For KBr (rock salt), the aim is a density of 3.25 g/cm³, within 0.03 g/cm³, by adjusting the pressure. Each run is calculated with PBEsol in Quantum ESPRESSO. Runs could be performed at 0, 1.5, 3 and 6 GPa and at no other settings.

The first run, at 0 GPa, gives 2.84 g/cm³. Since pressure raises the density and the present value is too low, 1.5 GPa is the natural next setting. It yields 3.07 g/cm³. By a linear estimate from the last two runs, the target lies at about 2.7 GPa. The nearest setting, 3 GPa, yields 3.25 g/cm³. This is close enough to the target, and three runs suffice.

The runs described above are listed below in the order in which they were made.

| pressure (GPa) | density (g/cm³) |
|---|---|
| 0 | 2.84 |
| 1.5 | 3.07 |
| 3 | 3.25 |